# Selecting from crystals of space group R3m by transverse speed of sound

Aim: among 14 crystals of space group R3m, find one with a transverse speed of sound of 3.960 km/s, within 0.100 km/s. Candidates are calculated one by one with MACE-MPA-0 in MACE 0.3.16. Volume per atom of each candidate, from earlier calculations:

| candidate | volume per atom (Å³) |
|---|---|
| AlAgSeS | 24.2 |
| ScAlIn2N4 | 11.5 |
| KScPBr | 27.5 |
| BaTiS3 | 22.9 |
| LaLuBiP | 28.4 |
| GaIn4As2P3 | 26.8 |
| NiAg2Ru | 15.1 |
| Zn3Ga2O6 | 11.6 |
| SrTiO3 | 12.4 |
| CoNi2Pd | 12.3 |
| Ta2Si3C5 | 12.1 |
| ScCdSbS | 30.9 |
| HfTa2NbC4 | 11.5 |
| ZrHf4C4N | 12.5 |

The choice of candidate relies on earlier results for crystals of space group R3m, in which a larger volume per atom mostly came with a lower transverse speed of sound.

First candidate: ScCdSbS, with a transverse speed of sound of 1.371 km/s.

A smaller volume per atom should raise the result. Candidate ScAlIn2N4 (11.5 Å³) gives 3.996 km/s.

The target was 3.960 km/s, and this crystal meets it. Search stopped after two runs.